The task is to find the biaxial strain in the (11-20) plane at which ZrWC (P3m1) has a volume per atom of 14.425 Å³, to within 0.020 Å³. I use r2SCAN in VASP for the runs. Only the following settings can be used for a run: -2.25, -1.5, -0.75 and 0 %.

The first run, at -2.25 %, gives 14.014 Å³. At this point the result was too low. It is known that stretching a crystal usually gives it more volume, so the next run used -1.5 % and gave 14.145 Å³. A linear estimate from the last two runs puts the target near +0.10 %, so I run at 0 %, the closest setting available. It gives 14.416 Å³. That is within the tolerance, so the search stops here.